## Searching crystals that contain vanadium for a target density of states near the Fermi level

This search asks which of 13 crystals that contain vanadium has a density of states near the Fermi level of 0.382 states/eV per atom to within 0.010 states/eV per atom. Candidates are calculated one by one with r2SCAN+rVV10, using the unnamed plane-wave code. The crystal structures were relaxed beforehand with PBE+D3(BJ).

The mean atomic mass is already known for every candidate and is listed below.

| candidate | mean atomic mass (u) |
|---|---|
| VAsSe2S2 (P3m1) | 58 |
| ScVSe2S2 (P3m1) | 53 |
| VGaSe2S2 (P-6m2) | 57 |
| VWS4 (P-6m2) | 61 |
| VPSe2S2 (P3m1) | 51 |
| VSnPbC (Pmm2) | 97 |
| VInSe2S2 (P3m1) | 65 |
| VBiSe2S2 (P3m1) | 80 |
| VMnSe2S2 (P-6m2) | 55 |
| HfVS4 (P2/m) | 60 |
| VMoSeS3 (P3m1) | 54 |
| VCoSe2S2 (P-6m2) | 55 |
| VFeSe2S2 (P-6m2) | 55 |

In earlier results for crystals that contain vanadium, a higher mean atomic mass usually came with a higher density of states near the Fermi level. The search makes use of this.

First we calculate VMoSeS3 and obtain 0.095 states/eV per atom. We need a higher value, so we choose VBiSe2S2 with its higher mean atomic mass of 80 u. It gives 0.377 states/eV per atom. This is the crystal we were after, which ends the search after two runs.